For BN (P-6m2), the share of N replaced by C is varied until the lattice parameter a lies within 0.0010 Å of 2.5028 Å. The lattice parameter a at each setting is calculated with r2SCAN+rVV10 in the unnamed plane-wave code. Runs are available only at 0, 3.12, 5.56 and 12.5 %.

The search starts at 12.5 %, where the value is 2.5255 Å. A run at one limit of the range gave a value that is too high. The search can only move inward from there. Next comes 5.56 %, with a result of 2.5115 Å.

The last two results, joined by a straight line, point to about 1.2 %. We run the nearest available setting, 0 %, and obtain 2.5002 Å. The target lies between the results at 0 % and 5.56 %, so the next run is at 3.12 %, which gives 2.5068 Å. No setting meets the target. The neighbours 0 % and 3.12 % bracket 2.5028 Å without either falling within the tolerance. 0 % comes closest, at 2.5002 Å, and linear interpolation places the target near 1.2 %.